This section finds the pressure at which the lattice parameter a of AlGaIn2AsP3 (Pmm2) comes to 4.0144 Å, within 0.0030 Å, using calculations with r2SCAN in the unnamed code. Calculations are available only at 0, 1, 2 and 3 GPa.

Starting at 0 GPa, the result is 4.0510 Å.

So far the value is too high. It is known that pressure usually shortens the lattice parameters, and this points to 2 GPa as the next setting. The calculation there gives 4.0165 Å. The target is reached within the tolerance, and the search finishes here.